For SiGeSn2O8 (Cmm2), the strain along [001] under uniaxial stress giving a mean nearest-neighbour distance of 1.8643 Å, to within 0.0010 Å, was sought through a series of calculations with PBEsol in GPAW. The available settings were limited to -4.5, -3, -1.5 and 0 %, and no runs were made at other values.

A first calculation at 0 % yielded 1.8778 Å.

The result up to this point was too high. Because stretching a crystal usually moves its atoms apart, the setting was changed to -3 %. This gave 1.8643 Å.

This was within the tolerance, and the search ended.